## The effective electron mass of crystals that contain silver and the search for a target value

Among 12 crystals that contain silver, a crystal with an effective electron mass of 0.518 mₑ is sought, with a tolerance of 0.020 mₑ. Each candidate is calculated in turn, using PBEsol in GPAW 26.7.0. For each candidate, the minimum direct gap is available from earlier calculations. The table that follows gives these values.

| candidate | minimum direct gap (eV) |
|---|---|
| KAg2PS4 (I-42m) | 1.647 |
| AgSbF4 (Pmn2_1) | 2.341 |
| Ag2HgGeS4 (I-4) | 0.338 |
| CuAgHgSiS4 (I-4) | 0.403 |
| Cs2AgSbBr6 (Fm-3m) | 1.827 |
| Rb2Ti2Ag2PN3 (Fmm2) | 0.552 |
| Ag3AsS3 (R3c) | 1.365 |
| AgAsO2 (C2/m) | 2.136 |
| AgAsF4 (Cmmm) | 1.908 |
| Ag2Se (Pn-3m) | 1.417 |
| Al2Ag2SeS3 (C2) | 1.604 |
| Cs2AgBiF6 (Fm-3m) | 3.308 |

Within crystals that contain silver, earlier results show a trend. Those whose minimum direct gap is larger mostly have an effective electron mass that is larger. This trend guides which candidate is taken next.

AgAsO2 is calculated first. The result is 0.587 mₑ. Since the result lies above the target, a crystal with a smaller minimum direct gap is taken next: AgAsF4, at 1.908 eV, which gives 0.867 mₑ. The result for AgAsF4 moved away from the target, against the rule of thumb. The minimum direct gap is therefore not all that counts. Since the result is too high, Rb2Ti2Ag2PN3 is chosen next for its smaller minimum direct gap of 0.552 eV. It yields 0.507 mₑ. This crystal is therefore the one that was sought.